At which pressure does the Grüneisen parameter of Al (fcc) come to 1.924, within 0.020? We answered this with PBE calculations in VASP. Only 0, 2.5, 5 and 10 GPa are available as settings for the runs.

We started at 0 GPa. This gives 2.105. The result of the first run was too high. That run used a setting at the end of the range, so only one side was left to search. With 2.5 GPa, the value was 1.995. A straight line through the last two runs reaches the target at about 4.1 GPa. The nearest available setting is 5 GPa, which gives 1.911. This lies within the tolerance, which ends the search after three runs.

The following table gives every run, in the order in which it was carried out.

| pressure (GPa) | Grüneisen parameter at 300 K |
|---|---|
| 0 | 2.105 |
| 2.5 | 1.995 |
| 5 | 1.911 |